I sought, among 9 crystals of space group P1, a crystal with a band gap of 3.76 eV within 0.20 eV. The band gap was computed with r2SCAN+rVV10 in VASP, one candidate at a time. I did not relax the structures with the method used for the properties but beforehand, with PBE. The candidates and their known mean atomic masses are as follows.

```
candidate      mean atomic mass (u)
HfSi2SnO8                      40.1
Hf3WO8                         70.6
Nb4AsP3                        67.4
SiGeSn2O8                      38.8
ZnBe10CdO12                    19.2
Al2Ga2Se3S3                    52.7
Mg4SiGe2SnN8                   31.3
Al2GaInN4                      36.8
NaAgBi2P4Se12                  81.0
```

Among crystals of space group P1, a higher mean atomic mass has mostly gone together with a smaller band gap in earlier results, and I let this guide my choice. A first calculation, for Al2Ga2Se3S3, gives 2.08 eV. The result is below the target. Moving to a lower mean atomic mass, I took Mg4SiGe2SnN8, at 31.3 u, which gives 2.88 eV. Too low. The next choice is therefore ZnBe10CdO12, with a lower mean atomic mass of 19.2 u. Its result is 3.78 eV. With this, I have found the crystal sought. The search took three runs.